# Search among crystals of space group C2 for a given formation energy

Among 16 crystals of space group C2, one with a formation energy of -0.96 eV/atom, within 0.09 eV/atom, was sought by calculating candidates in sequence with VASP and PBE.

The volume per atom of each candidate is known from earlier calculations and is listed in the following table.

\begin{tabular}{lr}
\hline
candidate & volume per atom (Å³) \\
\hline
Si2SnCO8 & 12.74 \\
SiGe3O8 & 15.56 \\
AlIn4Sb2As3 & 30.88 \\
NaYC2O6 & 12.48 \\
GeC2O6 & 9.29 \\
Ge2CO6 & 11.61 \\
LaLuTa2O8 & 13.01 \\
Zr7HfSi8 & 17.64 \\
AlIn7As2P6 & 26.37 \\
V3Ni3As2 & 13.10 \\
YSc2Al2GaN6 & 10.95 \\
Al2In6Sb5As3 & 32.15 \\
TaNbBi2 & 23.26 \\
Mn3Cr3As2 & 12.72 \\
AlFeN2O8 & 11.36 \\
HfTiSi3Ge & 15.71 \\
\hline
\end{tabular}

In earlier results for crystals of space group C2, those with a larger volume per atom mostly had a higher formation energy. I relied on this when choosing the next candidate.

A first calculation for Si2SnCO8 gave -1.90 eV/atom. As the result was below the target, the next candidate needed a larger volume per atom. Zr7HfSi8, with 17.64 Å³, gave -0.93 eV/atom. The calculation for Zr7HfSi8 gave -0.93 eV/atom, which meets the target of -0.96 eV/atom.